Crystals that contain oxygen screened by elastic constant C44

This search looked for a crystal among 17 crystals that contain oxygen whose elastic constant C44 came to 42 GPa within 5 GPa, calculating each candidate in turn with PBEsol in VASP 6.6.1.

The formation energy of each candidate was known from earlier calculations and is listed in the table below.

| candidate | structure | formation energy (eV/atom) |
|---|---|---|
| MgCdSn2O6 | R3 | -1.86 |
| YAl2InO6 | P-3m1 | -2.86 |
| YTaGe2O8 | I-4m2 | -2.49 |
| Ba2AlSbO6 | Fm-3m | -2.61 |
| K2NbSbO6 | Fm-3m | -2.17 |
| Mg2Ga3InO8 | R-3m | -2.16 |
| Ba2TiPbO6 | P4/mmm | -2.48 |
| GaAsO3 | R3m | -1.54 |
| HfGeO3 | cubic perovskite | -2.25 |
| Sr2LuFeO6 | Fm-3m | -2.58 |
| LiNiO2 | P4/mmm | -1.22 |
| CuAgBi2O4 | P-6m2 | -0.82 |
| SrPdO2 | P4/mmm | -1.71 |
| RbLiO | P4/nmm | -1.43 |
| Mg6ZnO7 | I4/mmm | -2.62 |
| LaScIn2O6 | P-6m2 | -2.34 |
| HfTiN2O | I4mm | -2.18 |

Earlier results for crystals that contain oxygen had shown that those with a higher formation energy mostly had a lower elastic constant C44. This guided the choice of candidates.

1. The search started with K2NbSbO6, for which the result was 98 GPa.
2. Since the value was above the target, the search moved to a higher formation energy with RbLiO, at -1.43 eV/atom, which gave 6 GPa.
3. A linear estimate from the last two results placed the target near a formation energy of -1.72 eV/atom. The closest remaining candidate was SrPdO2, at -1.71 eV/atom, which gave 43 GPa.

This crystal was the one sought, and no further candidates were examined.